We are looking for a crystal with a density of 4.3 g/cm³, give or take 0.1 g/cm³, among 12 crystals of space group Cm that contain phosphorus. Each candidate is calculated in turn with PET-OMat-S, using UPET. For guidance, the known mean atomic mass of each candidate:

```
candidate      mean atomic mass (u)
Al5As2P3                         38
Zn3Al3AsP2S3                     43
Au4As5P                         119
AlB2PN2                          18
Al2Ga2InAs2P3                    55
Al5GaAs4P2                       47
GaB2PN2                          25
In4SbAsP2                        90
Al2Ga3As4P                       59
InB2PN2                          33
Y2In3BP6                         60
AlGa3P2N2                        41
```

For crystals of space group Cm that contain phosphorus, earlier data show a higher density mostly accompanying a higher mean atomic mass. That trend informs which candidate comes next.

The calculation for Zn3Al3AsP2S3, the first candidate, gives 3.4 g/cm³. The value falls short, so we pick Al2Ga3As4P, with a higher mean atomic mass of 59 u. Result: 4.3 g/cm³. This is the crystal we were looking for, so the search stops here.